The pressure is sought at which the lattice parameter a of NbWMo2S8 (P-6m2) comes to 3.224 Å, to within 0.001 Å. Runs use GFN1-xTB with tblite 0.8.0. The entries for this crystal cover 0, 0.5, 1 and 1.5 GPa and no other settings.

The search begins at 0 GPa with a result of 3.238 Å. The last result is too high. As pressure usually shortens the lattice parameters, the next candidate is 1 GPa, whose run gives 3.223 Å. This value is close enough to 3.224 Å, so no further runs are needed. Total: two runs.